A target minimum direct gap among crystals that contain aluminium

The search covers 13 crystals that contain aluminium and seeks a minimum direct gap of 1.774 eV, within 0.060 eV. The minimum direct gap of each candidate is calculated separately with PBE+D3(BJ) in GPAW. The structures were taken from an earlier relaxation with PBE.

The table below lists each candidate together with its mean atomic mass, which is known beforehand.

```
candidate	structure	mean atomic mass (u)
Al3GaAs3P	Cm	50.8
Al2O3	C2/m	20.4
AlIn2As2P	Cm	72.9
Al2Ga5InAs8	Cm	69.8
Al2B3As5	C2	46.1
AlGa5P6	Cm	46.8
Al3GaIn2Sb6	Cm	92.6
Al2Ga4Sb3P3	Pmm2	65.9
Al3Ga3AsP5	Pmm2	43.3
Al2Ga3As3P2	Imm2	55.0
Al2Ga3InN6	P3m1	38.5
Al2GaP3	Cm	36.1
AlGa5As3P3	Pm	57.8
```

For crystals that contain aluminium, earlier results indicate that the mean atomic mass and the minimum direct gap mostly move in opposite directions: a higher mean atomic mass tends to accompany a smaller value of minimum direct gap. The choice of candidates follows this.

The search starts with Al3Ga3AsP5, whose minimum direct gap comes out as 1.541 eV.

Too low a value calls for a lower mean atomic mass, so Al2Ga3InN6 (38.5 u) follows. It gives 1.068 eV.

With Al2Ga3InN6, the result moved away from the target. The mean atomic mass is therefore not all that counts, and further candidates are needed. Because the result is too low, Al2O3 is calculated next. Its mean atomic mass of 20.4 u is lower, and it yields 4.757 eV.

A straight line through the previous two results reaches the target at a mean atomic mass of about 35.0 u. Calculating Al2GaP3, the closest remaining candidate at 36.1 u, gives 1.752 eV.

With this result the search for a crystal matching 1.774 eV is complete.